## Finding the right biaxial strain in the (0001) plane for a chosen mean nearest-neighbour distance in Au4Ru (R-3m)

At which biaxial strain in the (0001) plane does the mean nearest-neighbour distance of Au4Ru (R-3m) reach 2.8335 Å, within 0.0009 Å? Calculations with PBE in the unnamed plane-wave code can answer this. Runs were possible at a fixed set of settings only. These were -0.75, 0, +0.75 and +1.5 %.

A first calculation at 0 % gives 2.8389 Å.

It is known that stretching a crystal usually moves its atoms apart. With the value too high, the search turns to −0.75 %. The result there is 2.8336 Å. That meets the target of 2.8335 Å. The answer is −0.75 %, with 2.8336 Å, found after two runs.